Search for the biaxial strain in the (0001) plane at which Ru4Si3Ge (R3) reaches a given mean nearest-neighbour distance

The search looks for the biaxial strain in the (0001) plane that brings the mean nearest-neighbour distance of Ru4Si3Ge (R3) to 2.377 Å within 0.002 Å, using PBEsol calculations in GPAW. The available settings are -4.5, -3, -1.5 and 0 %. Runs at other settings are not possible.

A first run at 0 % yields 2.402 Å. With the value too high, the search moves toward −3 % because stretching a crystal usually moves its atoms apart. That run gives 2.378 Å. This meets the target 2.377 Å within the tolerance. The search ends here, after two runs.